For InSb (zinc blende), the energy above the undeformed crystal depends on the uniaxial strain along z. Using r2SCAN in the unnamed plane-wave code, we search for the uniaxial strain along z that gives 0.8 meV/atom, within 0.2 meV/atom. Consider only +0.5, +1, +1.5, +2, +2.5 and +3 %, since runs at any other setting are not possible here.

The first run, at +3 %, gives 6.1 meV/atom. With the value too high, the next setting is chosen on the side indicated by the fact that the energy rises as the crystal is deformed further. This is +1.5 %, and the result is 1.5 meV/atom. The value moved toward the target but did not reach it, so we continue to +1 %. The result is 0.7 meV/atom. This lies within the tolerance, and the search ends.